I search for the strain along [001] under uniaxial stress that brings the uniaxial stress of YMo4N5 (P4/mmm) to 2.15 GPa ± 0.40 GPa, calculating with PET-OMAD-S in UPET. I can run calculations only at the following settings: -3, -1.5, +1.5 and +3 %.

My first run is at −1.5 %. It gives −2.24 GPa. So far the result is too low. Because more stretching needs more tensile stress, the next run used +3 %. It gives 4.11 GPa. A linear estimate from the two latest runs gives about +1.6 %. The closest setting I can use is +1.5 %. It gives 2.05 GPa. The value is close enough to 2.15 GPa, so I end the search after three runs.